We searched among 15 crystals of space group Pmm2 for one with an effective electron mass of 0.310 mₑ, within 0.020 mₑ, calculating the effective electron mass of one candidate at a time with PBEsol in Quantum ESPRESSO.

Each candidate's minimum direct gap had been calculated earlier. The values were as follows.

| candidate | minimum direct gap (eV) |
|---|---|
| Al3InSb2As2 | 0.4 |
| BaSrHfTiO6 | 2.6 |
| NaLiTa2O6 | 2.3 |
| YScAl2N4 | 0.9 |
| Al2In4AsP5 | 1.0 |
| Al2In2Sb3As | 0.3 |
| AlGaAsP | 1.3 |
| BaSrTiSnO6 | 3.1 |
| CaMgAsBr | 1.2 |
| Ti2SnPb3O9 | 2.0 |
| ZrSnPb2O6 | 2.4 |
| KLiTa2O6 | 2.3 |
| Zn4TeSe2S | 0.9 |
| NaZn2TlF6 | 4.3 |
| Ti2AlAuO6 | 1.4 |

Among crystals of space group Pmm2, earlier results showed that the effective electron mass was mostly larger where the minimum direct gap was larger. The search followed this trend.

1. Starting with CaMgAsBr, we found an effective electron mass of 0.194 mₑ.
2. The last value fell short of the target, so Ti2AlAuO6, with its larger minimum direct gap of 1.4 eV, was calculated next, giving 2.967 mₑ.
3. The last value exceeded the target, so AlGaAsP, with its smaller minimum direct gap of 1.3 eV, was calculated next, giving 0.310 mₑ.

The result was within the tolerance of the target, which identified this crystal as the one sought.